With PBE+D3(BJ) in VASP 6.6.1, 13 point defects in crystals that contain sulfur are calculated one at a time until a change in volume per atom within 0.20 % of 3.93 % is found.

The candidates and their distance to the site's neighbours, as obtained in earlier calculations, are set out below.

| candidate | crystal structure | defect | mean distance to neighbours (Å) |
|---|---|---|---|
| ZrSn4Se2S8 | P3m1 | 25% Bi | 2.77 |
| ReW2MoS8 | Pmm2 | Ta-doped, cell of 24 atoms | 2.44 |
| ZrHf3Se5S3 | P3m1 | Ta-doped, cell of 36 atoms | 2.55 |
| TiSeS | P3m1 | 16.7% Sb | 2.92 |
| Sn4Se3S5 | P3m1 | Al-doped, cell of 36 atoms | 2.47 |
| WMoSeS3 | P3m1 | 8.33% Bi | 2.85 |
| ZrSnS4 | P2/m | Se-doped, cell of 24 atoms | 2.71 |
| TaS2 | R-3m | P-doped, cell of 24 atoms | 2.46 |
| Mo2SeS3 | Cm | 12.5% Ta | 2.47 |
| Mo4Se5S3 | Pm | 20% As | 2.55 |
| Pt3Se5S | P3m1 | Sb-doped, cell of 36 atoms | 2.65 |
| CuBiSCl2 | Cmcm | 16.7% Br | 2.67 |
| Al4TeSe2S | P3m1 | Ge-doped, +0.75% biaxial strain in the (0001) plane, cell of 32 atoms | 2.55 |

The choice is guided by earlier results for point defects in crystals that contain sulfur: in most of them, a larger distance to the site's neighbours is accompanied by a larger change in volume per atom.

The first candidate is Sb-doped Pt3Se5S, and its change in volume per atom comes out at 1.88 %. Too low. Moving to a larger distance to the site's neighbours, the search takes WMoSeS3 with 8.33% Bi, whose distance to the site's neighbours is 2.85 Å, and obtains 3.96 %. This is the crystal that was sought, and the search ends.